# The minimum direct gap of crystals of three elements: looking for a target value

Out of 10 crystals of three elements, I looked for one with a minimum direct gap of 5.447 eV, within 0.200 eV. Each candidate was calculated in turn using HSE06@PBE in GPAW 26.7.0. All structures had first been relaxed with PBEsol, and these relaxed structures were then used for the calculations. For each candidate, the known mean atomic mass is shown in the table below.

\begin{tabular}{lr}
\hline
candidate & mean atomic mass (u) \\
\hline
Hf2In2O7 (C2/m) & 63.51 \\
Al4SbAs3 (I-42m) & 56.81 \\
SiGeO4 (P6\_3) & 27.45 \\
BaNa2S2 (P-3m1) & 49.49 \\
RbK5Cl6 (C2/m) & 41.14 \\
SrICl (half-Heusler) & 83.32 \\
TaAlO4 (C2/c) & 45.32 \\
KAg2I3 (Cmcm) & 105.92 \\
SrWSe4 (I4\_1/a) & 97.89 \\
YGaN2 (P-4m2) & 46.66 \\
\hline
\end{tabular}

For crystals of three elements, earlier results suggest that a higher mean atomic mass usually goes with a smaller minimum direct gap. This trend helped to decide which candidate to try next. The calculation for SrWSe4, the first candidate, gives 1.480 eV. As this is too low, a crystal with a lower mean atomic mass was needed, and RbK5Cl6, at 41.14 u, gives 6.540 eV. Based on a straight line through the last two results, the mean atomic mass needed is about 53.40 u. The closest remaining candidate is Al4SbAs3 (56.81 u), giving 1.744 eV. A linear estimate based on the last two results suggests a mean atomic mass of about 44.71 u. Of the remaining crystals, TaAlO4 (45.32 u) lies nearest to this, and its result is 5.330 eV. Since this is within the tolerance, the search ended here with the crystal that was being looked for, having needed four runs.